At which biaxial strain in the (001) plane does the density of Hf4TeSe7 (Pm) reach 7.66 g/cm³, within 0.02 g/cm³? We answer this with a series of PBE+D3(BJ) calculations in VASP. Because the runs could be performed only at 0, +1, +2 and +3 %, the search for the wanted value is restricted to these settings.

We begin at 0 %, which yields 7.77 g/cm³. The value so far was too high. Because stretching a crystal usually lowers its density, the next run used +2 %, which gave 7.54 g/cm³. A linear estimate from the last two runs points to about +1.0 %, so we run at +1 %, the closest available setting, and obtain 7.65 g/cm³. This meets the target of 7.66 g/cm³ within the tolerance, and the search stops.